# Finding the biaxial strain in the (001) plane at which Cu (fcc) reaches a target in-plane stress

The question addressed here is which biaxial strain in the (001) plane brings the in-plane stress of Cu (fcc) to -2.7 GPa, to within 0.2 GPa, and it is answered by a series of PBEsol calculations with the unnamed code. Within the present set of calculations, the setting can take only the values -1.6, -0.8, +0.8 and +1.6 %, and values in between are not accessible.

The search opens with a run at -0.8 %, which gives -1.2 GPa.

As the current result is too high and more stretching needs more tensile stress, the search continues on the side this indicates, with -1.6 %. That run gives -2.8 GPa.

With -2.8 GPa at -1.6 %, the target of -2.7 GPa is met, and the search ends after two runs.

If the runs are interpolated, the setting at which the value is exactly -2.7 GPa comes to about -1.550 %.